Our task is to find the strain along [001] under uniaxial stress at which TaNb3Bi4 (Pmm2) has a transverse strain of 0.60 %, within 0.06 %. We shall do this by running PBE calculations in VASP. Runs are possible at -2, -1, +1 and +2 %, and at no other settings in between or beyond these.

We begin at −1 %, which gives 0.30 %. At the moment the value is too low. It helps to recall that a crystal that is stretched in one direction usually shrinks across it. Following this, we choose −2 %, and the result is 0.60 %. This is within the tolerance, so the search ends here.